# Screening crystals of space group P-4m2 that contain nitrogen for a target Debye temperature

A Debye temperature of 371.2 K, with a tolerance of 10.0 K, is to be found among 10 crystals of space group P-4m2 that contain nitrogen. Each candidate is calculated separately with PET-OMat-S in UPET 0.3.1.

The following table lists the previously calculated mean nearest-neighbour distance of each candidate.

| candidate | mean nearest-neighbour distance (Å) |
|---|---|
| Li12MoTeN8 | 1.996 |
| InAlN2 | 1.992 |
| ScGa5N6 | 1.987 |
| ScInN2 | 2.134 |
| InBN2 | 1.793 |
| GaAlN2 | 1.922 |
| ScAlGa2N4 | 1.973 |
| Hf8N5 | 2.216 |
| ScIn5N6 | 2.168 |
| ScAl5N6 | 1.929 |

Previous results on crystals of space group P-4m2 that contain nitrogen were used as a guide. For these, a larger mean nearest-neighbour distance has mostly been accompanied by a lower Debye temperature.

The first candidate is ScGa5N6, for which a Debye temperature of 558.5 K is obtained. To bring the result down, ScInN2 was tried, having a larger mean nearest-neighbour distance of 2.134 Å. It gives 403.1 K. Taking the last two results as a straight line, the target corresponds to a mean nearest-neighbour distance of roughly 2.164 Å. ScIn5N6 (2.168 Å) is the nearest remaining candidate, and 386.8 K is obtained for it. A straight line through the last two results puts the target at a mean nearest-neighbour distance of about 2.201 Å. Of the remaining candidates, Hf8N5 comes nearest (2.216 Å), and it gives 367.3 K. This crystal is thus the one that was sought, found after four runs.